The goal was to identify which of 13 crystals of space group P6_3/mmc has a Young's modulus of 87 GPa to within 10 GPa. For this purpose, the Young's modulus was calculated with PET-OMAD-S in UPET 0.3.1, one candidate after another.

For each candidate, the mean nearest-neighbour distance obtained in earlier calculations is given in the table below.

```
candidate	mean nearest-neighbour distance (Å)
Li3As	2.532
K3As	3.338
Na3As	2.943
LiLaSi	2.820
Ta2Al3C4	2.051
KO	2.123
LaInGe	2.882
KZnSb	2.957
CuScO2	1.887
K3Sb	3.500
Nb2AsC	2.325
Rb3As	3.492
Nb2SiAs	2.536
```

The choice of candidates was guided by earlier results for crystals of space group P6_3/mmc, in which a larger mean nearest-neighbour distance mostly goes together with a lower Young's modulus.

We began with Nb2SiAs, for which the calculation yields 187 GPa. As the value lies above the target, the search continued with KZnSb, which has a larger mean nearest-neighbour distance of 2.957 Å and gives 48 GPa. Going by a linear estimate through the last two results, the target lies at a mean nearest-neighbour distance near 2.839 Å. Among the remaining crystals, LiLaSi is closest with 2.820 Å, and it gives 81 GPa. With agreement within the tolerance, this crystal is the one sought, found after three runs.